# Search among crystals of space group P3m1 for a target density

Which of 13 crystals of space group P3m1 has a density of 2.263 g/cm³, within 0.300 g/cm³? We calculate the density for one candidate at a time, with PBEsol in GPAW 26.7.0. The mean atomic mass of each candidate is already known:

```
candidate    mean atomic mass (u)
CsRb3CuIrC4                    69
TaNbP2                         84
BeGeBi2                       125
MgHg2S3                        87
Ti2TaW3                       138
TiTaC                          80
Ge3Sn5C4                       72
Na3LiS4                        26
AgInTe2                       119
ZrSi5Ge6                       56
Zn3Te2S                        81
BaBeS2                         53
ZrHf2SiC2                      83
```

For crystals of space group P3m1, earlier results link a higher mean atomic mass mostly to a higher density. The next candidate is chosen accordingly. Zn3Te2S comes first and gives 5.384 g/cm³. Too high. We move to a lower mean atomic mass and take BaBeS2 (53 u), which gives 3.478 g/cm³. A linear estimate from the last two results places the target near a mean atomic mass of 35 u. The closest remaining candidate is Na3LiS4, at 26 u, which gives 2.083 g/cm³. With the target, 2.263 g/cm³, met, this is the crystal sought. The search ends after three runs.